### A search for a target volume per atom of K4BrCl3 (R-3m) by adjusting the biaxial strain in the (0001) plane

At which biaxial strain in the (0001) plane does the volume per atom of K4BrCl3 (R-3m) come to 33.106 Å³, within 0.040 Å³? This is answered with calculations using PET-MAD-S 1.6 in UPET. At settings other than 0, +1, +2 and +3 %, no runs could be done.

Starting at +1 % gives a value of 32.592 Å³.

Up to this point the value was too low. It is known that stretching a crystal usually gives it more volume, so the search moved to +3 % and obtained 33.130 Å³.

This is within the tolerance, so the search ended after two runs.

Exactly 33.106 Å³ would lie at about +2.91 %, based on interpolation between the runs.